At which share of Se replaced by Te does the lattice parameter a of PbSe (rock salt) come to 6.433 Å, within 0.020 Å? Calculations with PBEsol in VASP answer this. Results are available for 0, 25, 50, 75 and 100 %, and nowhere in between.

At 50 %, the starting run gives 6.282 Å.
Too low so far. A single point cannot tell which way the value moves, so another run is made at 75 %, giving 6.365 Å.
The last two runs, joined by a straight line, point to about 95 %. The nearest setting available is 100 %, and it gives 6.442 Å.
This is within the tolerance, so the search ends here.

In the order in which they were made, the runs described above are as follows.

```
share replaced (%)  a (Å)
50                  6.282
75                  6.365
100                 6.442
```